The task is to find the biaxial strain in the (0001) plane that brings the minimum direct gap of W4Se7S (P3m1) to 1.19 eV, within 0.03 eV. Each run is a calculation with GFN1-xTB in tblite. The allowed settings are -2.4, -1.2, 0, +1.2 and +2.4 %, and no others.

At 0 %, the calculation gives 1.38 eV.

That is too high. A single point does not show the trend. A run at -1.2 % gives 1.57 eV.

A linear estimate from the last two runs gives about +1.2 %. The nearest setting we can use is +1.2 %. There the value is 1.21 eV.

The tolerance is met. The search took three runs.

The table below lists all runs described above. They appear in the order in which they were made.

```
strain (%)	minimum direct gap (eV)
0	1.38
-1.2	1.57
1.2	1.21
```